The question here is at which biaxial strain in the (001) plane the mean nearest-neighbour distance of Si (diamond) comes to 2.3449 Å, to within 0.0010 Å. Calculations with PBE in VASP 6.6.1 are used to find it. The settings open to us are limited to -2.4, -1.6, -0.8 and 0 %, so only these can be considered.

A first run at 0 % gives a value of 2.3678 Å. We know that stretching a crystal usually moves its atoms apart. With the current value too high, this points to −0.8 % as the next setting, and the run there gives 2.3599 Å. If we draw a straight line through the last two results, it meets the target near −2.32 %. We therefore run at −2.4 %, the closest available setting, and obtain 2.3443 Å. With this, the target of 2.3449 Å is met within the tolerance, and we stop.